The aim is to find the pressure at which the lattice parameter c of K4ZnAs2 (R-3m) reaches 26.30 Å, within 0.03 Å. Calculations with r2SCAN in VASP answer this. The set of possible settings was limited to 0, 0.5, 1 and 1.5 GPa.

The first run, at 0 GPa, gives 26.86 Å. The result so far is too high. It is known that pressure usually shortens the lattice parameters. The next run therefore uses 0.5 GPa. It gives 26.65 Å. By a linear estimate, the target lies at roughly 1.33 GPa. The run is made at 1.5 GPa, the nearest available setting. It returns 26.32 Å. The result falls within the tolerance. In total, the search took three runs.